Calculations with PBE+D3(BJ) (GPAW 26.7.0) were used to establish which biaxial strain in the (0001) plane brings the strain normal to the plane of Mo2Te2SeS (P3m1) to 0.6 %, with a tolerance of 0.1 %. Runs are restricted to -1.5, -0.75, +0.75 and +1.5 %.

Starting at +1.5 %, the calculation yields −0.6 %. Because a crystal that is stretched in a plane usually gets thinner across it, a result that is too low points to +0.75 % as the next setting. That run gives −0.3 %. From a straight line through the two most recent results, the target should be met at roughly −1.50 %. At −1.5 %, the nearest available setting, the result is 0.6 %. This lies within the tolerance, so the search ends here.